Goal: a lattice parameter a of 3.550 Å for Y2ScAlO6 (P-6m2), within 0.003 Å, by tuning the pressure. Calculations: SevenNet-l3i5 in SevenNet. My runs have to be done at one of 0, 3, 6 and 9 GPa.

I started at 9 GPa and got 3.490 Å. Result is too low. From physics, pressure usually shortens the lattice parameters. Next I ran 3 GPa, and it gave 3.528 Å.

A straight line through the last two runs reaches the target at about −0.5 GPa. The nearest setting available is 0 GPa, which gives 3.549 Å. This is within tolerance, so the search ends after three runs.

All runs from this entry, in the order I carried them out, are in the table below.

\begin{tabular}{lr}
\hline
pressure (GPa) & a (Å) \\
\hline
9 & 3.490 \\
3 & 3.528 \\
0 & 3.549 \\
\hline
\end{tabular}